For HfNiSn (half-Heusler), the strain along [111] under uniaxial stress is sought at which the mean nearest-neighbour distance comes to 2.59 Å (within 0.01 Å). Calculations with optB88-vdW in CP2K 2026.2 were used for this. Runs can only be performed at the following settings: -4.5, -3, -1.5 and 0 %.

At 0 %, a value of 2.66 Å is obtained. The value so far is too high. Since stretching a crystal usually moves its atoms apart, the next run uses -1.5 %, which gives 2.62 Å. The linear estimate based on the last two points is about -2.6 %. Since -3 % is the nearest setting that can be used, it was run next and yields 2.59 Å. With this, the tolerance is satisfied and the search was stopped.